### Selecting from crystals that contain gallium by minimum direct gap

This section identifies which of 12 crystals that contain gallium has a minimum direct gap of 1.18 eV, within 0.09 eV. We calculated candidates one by one with LDA in SIESTA. The crystal structures had been relaxed beforehand with PBEsol. For each candidate, the table gives the known mean atomic mass.

| candidate | structure | mean atomic mass (u) |
|---|---|---|
| AlGa2BN4 | Cm | 29.16 |
| Al3Ga2As4N | I-4m2 | 53.41 |
| Ga2O3 | R-3c | 37.49 |
| YSc2Ga3N6 | Cm | 39.34 |
| Ga3InO6 | Cm | 42.00 |
| YAlGa2N4 | Pm | 38.92 |
| Ga3InO6 | R3 | 42.00 |
| Sc2GaN3 | P-3m1 | 33.61 |
| Al3GaAs3P | R3m | 50.80 |
| K2GaAgF6 | Fm-3m | 36.98 |
| GaInN2 | Cm | 53.14 |
| Ga2SiGeO7 | Cm | 32.01 |

We guided the choice by a trend seen in earlier results for crystals that contain gallium. Those with a higher mean atomic mass mostly show a smaller minimum direct gap.

We began with AlGa2BN4, which gives 3.02 eV. To lower the result, we chose Al3GaAs3P, whose mean atomic mass is higher (50.80 u). This gives 1.23 eV. With 1.23 eV, Al3GaAs3P meets the target. This took two runs.